Among 11 crystals of space group R3m, the aim is one with a longitudinal speed of sound of 3.79 km/s, give or take 0.20 km/s. The longitudinal speed of sound is calculated with PBEsol in VASP for one candidate after another. The table below lists the mean atomic mass of each candidate, known beforehand.

\begin{tabular}{lr}
\hline
candidate & mean atomic mass (u) \\
\hline
MgZnTe2 & 86.22 \\
Al3GaSbAs3 & 62.15 \\
HfTiPb2O6 & 73.68 \\
NbAu3Te3Se & 143.20 \\
Rb2IBrO6 & 47.37 \\
MgPbSeS & 85.63 \\
ScAlO3 & 23.99 \\
Ga2In3As3P2 & 77.06 \\
AlBPN & 20.69 \\
Al4GaSb5 & 78.65 \\
MgSiN2 & 20.10 \\
\hline
\end{tabular}

Among crystals of space group R3m, a higher mean atomic mass has mostly gone together with a lower longitudinal speed of sound in earlier results, and that pattern guides the search. To begin, MgSiN2 is calculated. Its longitudinal speed of sound is 9.33 km/s. Above the target, then. Next in line is MgPbSeS, chosen for its higher mean atomic mass of 85.63 u, and it gives 4.14 km/s. A straight line through the last two results puts the target at a mean atomic mass of about 90.05 u. Of the candidates left, MgZnTe2 comes nearest (86.22 u), and it gives 3.69 km/s. That matches the target of 3.79 km/s, so this crystal is the one sought.